Which of the crystals of space group C2/m that contain oxygen has the wanted minimum direct gap

This entry searches 9 crystals of space group C2/m that contain oxygen for a minimum direct gap of 4.0 eV, within 0.1 eV. Each candidate is calculated in turn with LDA in FLEUR. PBEsol was used for the preceding structure relaxation. Each candidate is listed below with its mean atomic mass, which is already known.

| candidate | mean atomic mass (u) |
|---|---|
| TiZnO3 | 32.2 |
| AlInCu2O4 | 41.6 |
| KTlO | 86.5 |
| Li2CdSiO4 | 27.3 |
| Bi4PBrO4 | 101.1 |
| ZrHf2GeO8 | 54.1 |
| GeSn3O8 | 46.4 |
| AlGaAg2O4 | 47.1 |
| Na2AlGaO4 | 25.8 |

Within crystals of space group C2/m that contain oxygen, the minimum direct gap is mostly smaller where the mean atomic mass is higher. Earlier results show this trend. It guides which candidate comes next.

The first candidate is KTlO. Its minimum direct gap comes out at 1.7 eV. This is too low. A crystal with a lower mean atomic mass is next: TiZnO3, with 32.2 u. It gives 3.5 eV. Below the target. The search turns to Na2AlGaO4, whose mean atomic mass is 25.8 u, a lower value. Its result is 4.0 eV. The crystal meets the target. No further candidates are needed.